## Which value of the thickness of a film with (11-20) faces brings Al2CS (R3m) to the wanted minimum direct gap

I wanted to find the thickness of a film with (11-20) faces at which Al2CS (R3m) has a minimum direct gap of 1.14 eV (tolerance 0.05 eV), so I ran GPAW 26.7.0 with PBE at several settings. The settings available to me are 3.5, 6.9, 10.4 and 13.8 Å, and nothing in between.

I began with 3.5 Å, which gave 1.85 eV. The value from my first run was too high, and that run had used the last setting available in that direction. That left one side only, so I tried 10.4 Å and got 0.97 eV. The target lies between the results at 3.5 Å and 10.4 Å, so I tried 6.9 Å, which is between them. It gave 1.17 eV. That falls within the tolerance, so I did not need further runs. It took three runs in all.